# Screening of crystals of space group R3m that contain phosphorus for a target elastic constant C12

Which of 11 crystals of space group R3m that contain phosphorus has an elastic constant C12 of 94 GPa, within 2 GPa? Candidates were calculated one at a time using PBE in the unnamed plane-wave code.

The table below records the formation energy of each candidate, as obtained in earlier calculations.

| candidate | formation energy (eV/atom) |
|---|---|
| Al2Ga3AsP4 | -0.487 |
| GaInAsP | -0.299 |
| AlIn3As2P2 | -0.300 |
| GaIn4P5 | -0.258 |
| GaInBiP | -0.102 |
| Ti2InNi2P | -0.538 |
| Al4In4SbAs3P4 | -0.338 |
| V2MnCoP2 | -0.665 |
| In2AsP | -0.235 |
| Al4In4Sb3AsP4 | -0.269 |
| GaAlP2 | -0.534 |

The choice was guided by earlier results for crystals of space group R3m that contain phosphorus, among which a higher formation energy mostly went with a lower elastic constant C12.

1. The initial candidate, Al2Ga3AsP4, yielded an elastic constant C12 of 45 GPa.
2. To bring the value up, a lower formation energy was needed. V2MnCoP2, at -0.665 eV/atom, was calculated and returned 138 GPa.
3. By linear estimate, the target corresponded to a formation energy of about -0.581 eV/atom. Ti2InNi2P was the closest remaining match at -0.538 eV/atom and gave 94 GPa.

The result met the target of 94 GPa within the tolerance, so this was the crystal being sought.